## Screening crystals with the spinel structure by shear modulus

The goal is a shear modulus of 71.82 GPa, within 2.00 GPa. There are 10 crystals with the spinel structure to choose from, and each is calculated with SevenNet-l3i5 in SevenNet only when needed.

From earlier calculations, the volume per atom is already known for each candidate:

```
candidate,volume per atom (Å³)
MnGa2O4,11.3
Al2CuSe4,21.0
Cr2CdS4,19.7
Mn2NiSe4,19.0
Mn2NiTe4,23.8
MgGa2O4,10.8
MgAl2O4,9.7
Mg2PbO4,12.5
Mn2GeO4,11.7
ZnGa2O4,10.8
```

To pick the next candidate, we use a trend seen in earlier results for crystals with the spinel structure: a larger volume per atom mostly comes with a lower shear modulus. The first candidate is Mg2PbO4, with a shear modulus of 45.21 GPa. Since the result is too low, we pick a crystal with a smaller volume per atom, namely MgAl2O4 (9.7 Å³), and get 94.60 GPa. The result is too high, so the search moves to a larger volume per atom. For MnGa2O4, with 11.3 Å³, the value is 50.12 GPa. The result is too low, so the search moves to a smaller volume per atom. For MgGa2O4, with 10.8 Å³, the value is 70.40 GPa. Since the result lies within the tolerance, the search is over and this crystal is the one sought.